Among 11 crystals of space group I-4, I looked for one with a Debye temperature of 216.46 K (within 8.00 K), calculating candidates one by one with PBEsol in the unnamed plane-wave code. From earlier calculations, the mean nearest-neighbour distance is already available for all candidates:

\begin{tabular}{lr}
\hline
candidate & mean nearest-neighbour distance (Å) \\
\hline
Al5AsN4 & 1.957 \\
ZnAlGaSiAs4 & 2.397 \\
Al4GaAs5 & 2.455 \\
Zn2SiGeSb4 & 2.603 \\
Hg2GeSnAs4 & 2.523 \\
CaIn2Te4 & 2.843 \\
GaInCdTe4 & 2.687 \\
TlCu2BSe4 & 2.238 \\
AlAgSiTe4 & 2.583 \\
HfZn4SiO8 & 1.830 \\
ZnCu2GeSe4 & 2.386 \\
\hline
\end{tabular}

Earlier results for crystals of space group I-4 show that those with a larger mean nearest-neighbour distance mostly have a lower Debye temperature, and this is used to guide the choice of candidates.

1. The first candidate is TlCu2BSe4, with a calculated Debye temperature of 248.67 K.
2. That is too high, so the next candidate should have a larger mean nearest-neighbour distance: ZnCu2GeSe4, at 2.386 Å. It gave 274.48 K.
3. The rule of thumb failed for ZnCu2GeSe4, whose result lies further from the target. Clearly the mean nearest-neighbour distance is not the only influence. Since the result is above the target, I chose a crystal with a larger mean nearest-neighbour distance, namely Hg2GeSnAs4 (2.523 Å), which gave 215.65 K.

This crystal is therefore the one that was sought.